We search for the strain along [0001] under uniaxial stress that brings the uniaxial stress of PtSe2 (CdI2 type) to −1.0 GPa within 0.1 GPa, using PBE+D3(BJ) in VASP. Runs are available at -2, -1, +1 and +2 % and at no other setting.

A first calculation at −1 % gives −0.5 GPa.

With the value too high, the study turns to the side that the physics favours, because more stretching needs more tensile stress. It runs −2 % and obtains −1.0 GPa.

That meets the target of −1.0 GPa within the tolerance, and the search stops after two runs.